Biaxial strain in the (0001) plane and the volume per atom of AlGaCu2O4 (P-3m1)

Calculations with PBEsol in ABINIT were used to find at which biaxial strain in the (0001) plane the volume per atom of AlGaCu2O4 (P-3m1) came to 10.79 Å³, within 0.03 Å³. The settings open to the runs were limited to -1.2, 0, +1.2 and +2.4 %.

A first run was made at -1.2 %, giving 10.18 Å³. The value so far was too low. Since stretching a crystal usually gives it more volume, the next run used 0 %, which gave 10.38 Å³. From the last two runs, a linear estimate placed the target near +2.5 %. The closest setting that could be used was +2.4 %, where the value was 10.78 Å³. Since this lay within the tolerance, the search was complete.